We calculate the density of HfMoP2 (Imm2) with PBE in GPAW at several values of the strain along [100] under uniaxial stress, and stop when it reaches 8.633 g/cm³ within 0.008 g/cm³. We restrict the search to -3.6, -2.4, -1.2 and 0 %, since the setup allows runs at these settings only.

The first run, at 0 %, gives 8.610 g/cm³. The last run leaves the value too low. It is known that stretching a crystal usually lowers its density. Accordingly, the next run takes -2.4 %, giving 8.684 g/cm³. The last two runs define a straight line that meets the target at roughly -0.7 %. We take -1.2 %, the nearest available setting, and obtain 8.648 g/cm³. Between -1.2 % and 0 %, which sit next to each other among the available settings, the result crosses 8.633 g/cm³ without either run landing within the tolerance. The search reports -1.2 % as the closest, at 8.648 g/cm³. Linear interpolation gives about -0.7 %.